For GaBAsN (P-6m2), the biaxial strain in the (0001) plane giving a phonon-limited hole mobility at 300 K normal to the strained plane of 104.1 cm²/(V s), to within 1.0 cm²/(V s), was sought through a series of calculations with r2SCAN+D3(BJ) in VASP 6.6.1. Mobilities combine HSE06 bands (VASP) with GGA electron–phonon couplings (Quantum ESPRESSO). At no setting other than -0.5, 0, +0.5 and +1 % was a run possible.

At 0 %, the starting point, the result was 97.9 cm²/(V s). With the result too low and no direction yet known, the next run was placed at +0.5 %. It gave 104.1 cm²/(V s). This was within the tolerance, and the search ended.